### Data for crystals that contain indium: locating a given Young's modulus

The aim is to find which of 12 crystals that contain indium has a Young's modulus of 59.44 GPa, to within 7.00 GPa. The Young's modulus is calculated with PET-OMat-S in UPET, one candidate at a time. The following table lists the formation energy of the candidates, drawn from calculations carried out earlier.

| candidate | formation energy (eV/atom) |
|---|---|
| GaIn4Bi2P3 (Imm2) | −0.0745 |
| In5Bi2Sb3 (R3m) | −0.0509 |
| In3Cu2Au2Sn (Pmm2) | −0.0947 |
| InNi2Sb (Immm) | 0.0520 |
| Al2GaIn3N6 (P31m) | −0.4542 |
| InTlTe2 (I4/mcm) | −0.3860 |
| TiGa2InSb4 (Pmm2) | −0.0175 |
| Ga2In2SbAs3 (Pm) | −0.2199 |
| Sc3InN4 (P4/mmm) | −1.3837 |
| Al3InCu2Au2Te8 (C2) | −0.3020 |
| Al2GaIn2Sb5 (C2) | −0.1246 |
| AlGaInP3 (Cm) | −0.4198 |

Among crystals that contain indium, a higher formation energy has mostly gone with a lower Young's modulus in earlier results, and the choice of candidates is guided by this. The search starts with Al2GaIn3N6, which gives 198.68 GPa. The result is above the target, which points to a crystal with a higher formation energy. InNi2Sb, whose formation energy is 0.0520 eV/atom, gives 14.59 GPa. A linear estimate from the last two results places the target at a formation energy of about −0.0713 eV/atom. The nearest remaining candidate is GaIn4Bi2P3, at −0.0745 eV/atom, which yields 48.37 GPa. The last two results, taken on a straight line, point to a formation energy of about −0.1160 eV/atom. Of those still untried, Al2GaIn2Sb5 (−0.1246 eV/atom) lies closest, and it gives 58.35 GPa. The crystal sought has therefore been found, after four runs.